**Selection from crystals that contain magnesium for a given minimum direct gap**

Which of 14 crystals that contain magnesium has a minimum direct gap of 2.1 eV, within 0.2 eV? Minimum direct gap is calculated one candidate at a time with PBE in SIESTA 5.4.2.

Mean atomic mass, already known, for each candidate:

| candidate | mean atomic mass (u) |
|---|---|
| MgMoN2 (P6_3/mmc) | 37.07 |
| MgZnHgS3 (P3m1) | 64.41 |
| Mg2ZnSe2S (I-4m2) | 50.67 |
| MgSiN2 (R-3m) | 20.10 |
| SrMgH4 (Cmc2_1) | 19.33 |
| MgZn2GeO4 (P-42m) | 36.46 |
| Mg4SiGe (P4/mmm) | 32.99 |
| MgSc2O4 (spinel) | 25.46 |
| Mg2SeS (Cm) | 39.91 |
| SrLi2MgP2O8 (P-3) | 22.55 |
| MgZn2In2O6 (R3m) | 43.70 |
| MgIr2O4 (spinel) | 67.53 |
| MgZnO2 (Ama2) | 30.42 |
| MgZnGeO3 (P3m1) | 35.05 |

The choice is guided by earlier results for crystals that contain magnesium: where the mean atomic mass is higher, the minimum direct gap is mostly smaller.

First candidate: Mg4SiGe, minimum direct gap 0.3 eV.

The result is too low, so MgSiN2 follows, its mean atomic mass lower at 20.10 u. Result 4.8 eV.

The last two results, joined by a straight line, reach the target at a mean atomic mass of approximately 27.83 u. The next candidate is therefore MgSc2O4 (25.46 u), giving 3.9 eV.

This is too high, so a crystal with a higher mean atomic mass is taken next: MgZnO2, whose mean atomic mass is 30.42 u. It gives 2.0 eV.

This crystal lies within tolerance of the target, and the search is complete.